### Which of the crystals that contain molybdenum has the wanted Debye temperature

Calculations with SevenNet-0 in SevenNet, one candidate at a time, should find which of 12 crystals that contain molybdenum has a Debye temperature of 272.7 K within 9.0 K.

Earlier calculations give the volume per atom of each candidate, as the following table lists.

| candidate | structure | volume per atom (Å³) |
|---|---|---|
| Mo5B6 | Cmmm | 10.092 |
| MoSnPbO6 | P312 | 15.135 |
| NbWMo2 | Heusler | 16.491 |
| CrMoN2 | P3m1 | 9.732 |
| TaRh6Mo | P-6m2 | 14.710 |
| NbRh6Mo | P-6m2 | 14.720 |
| TiMoC | I-4m2 | 12.788 |
| Hf3Mo3C2N4 | P-3m1 | 11.396 |
| BeMoO4 | I-4 | 20.414 |
| Co3Ir5Mo8 | Fmm2 | 14.331 |
| CrNi2Mo | P4/mmm | 12.263 |
| CaMoSnO6 | P312 | 13.797 |

Earlier results for crystals that contain molybdenum guide the search. In these crystals, the Debye temperature is mostly lower when the volume per atom is larger. The first candidate, CaMoSnO6, gives 376.7 K. A larger volume per atom should bring the value down, so we try NbWMo2 (16.491 Å³) and find 246.5 K. From a straight line through the last two results, the target corresponds to a volume per atom of about 15.949 Å³. Of the crystals left, MoSnPbO6 (15.135 Å³) fits best and returns 285.4 K. The search ends here without a match. The results so far, together with the rule that guides the search, place the wanted crystal at a volume per atom between 15.135 Å³ and 16.491 Å³, but none of the untried candidates falls in that range. The closest result is that of MoSnPbO6, at 285.4 K.